The goal is a band gap of 1.33 eV, within 0.10 eV. We test 10 crystals that contain hafnium one by one, using PBEsol in GPAW. Earlier calculations provide the following values of formation energy.

| candidate | formation energy (eV/atom) |
|---|---|
| HfPdSi (Pnma) | -1.021 |
| SrMgHfTiO6 (F-43m) | -2.940 |
| ZrHfTiMoO8 (P2) | -2.906 |
| SrHf2SnO6 (Pmm2) | -2.942 |
| HfV4Si3 (I4/mcm) | -0.478 |
| ZrHfTi2O8 (P1) | -3.316 |
| HfTi3Si4 (Pmmm) | -0.574 |
| Cs4HfSnCl12 (R-3m) | -1.861 |
| HfSnPb2O6 (P4mm) | -2.013 |
| ZrHfN2 (Pmmn) | -1.891 |

Among crystals that contain hafnium, those with a higher formation energy mostly have a smaller band gap, according to earlier results. The search uses this trend.

1. A first calculation, for ZrHfTiMoO8, gives 0.00 eV.
2. Since the value is too low, we try SrHf2SnO6. Its formation energy of -2.942 eV/atom is lower. The result is 2.77 eV.
3. This is too high, so a crystal with a higher formation energy is next: SrMgHfTiO6, with -2.940 eV/atom. It gives 1.61 eV.

The search ended without a match. The results so far and the search rule place the wanted formation energy between -2.940 eV/atom and -2.906 eV/atom. No untried candidate falls in that range. The closest result was that of SrMgHfTiO6, at 1.61 eV.